Matching a set bulk modulus within a group of crystals that contain oxygen

We search 9 crystals that contain oxygen for a bulk modulus of 159 GPa, within 4 GPa. Each candidate needs its own calculation. These use SevenNet-0 in SevenNet.

Previous calculations provide the formation energy for all candidates. They are listed in the following table.

```
candidate   structure  formation energy (eV/atom)
Ba4SrO5        I4/mmm                     -2.5826
BaSrIn2O5          Cm                     -2.1114
LiTaO3           R-3c                     -2.7332
HfTiPb2O6       Fm-3m                     -2.4512
BaSrHfNbO6       Pmmm                     -3.0713
AlInO3             R3                     -2.1889
Sr2ZrNbO6      P4/mmm                     -2.9853
Cs2AgAuO2        C2/m                     -0.8459
Zr2SnPbO6         R3m                     -2.4652
```

We know something about crystals that contain oxygen from earlier results. When their formation energy rises, their bulk modulus mostly falls. So a candidate with a higher formation energy likely has a lower bulk modulus.

The first calculation is for Cs2AgAuO2. It gives 16 GPa. Too low. We move to a lower formation energy and choose LiTaO3 (-2.7332 eV/atom). The result is 138 GPa. A straight line through the last two results puts the target at a formation energy of about -3.0581 eV/atom. Of the remaining candidates, BaSrHfNbO6 comes nearest, with -3.0713 eV/atom. It gives 157 GPa. This crystal meets the tolerance. The search ends after three runs.